### What strain along [1-100] under uniaxial stress gives InN (wurtzite) the density we are after

We set out to find which strain along [1-100] under uniaxial stress gives InN (wurtzite) a density of 6.873 g/cm³, within 0.006 g/cm³, by calculating with PBEsol in Quantum ESPRESSO 7.5. Any answer has to come from a short list, since runs are available at -1.5, 0, +1.5 and +3 % and nowhere in between.

At 0 %, the starting point, the result is 6.949 g/cm³. Because stretching a crystal usually lowers its density, a value that is too high points towards +3 %. Running that setting yields 6.876 g/cm³. This falls within the tolerance of the target, and the search ends after two runs.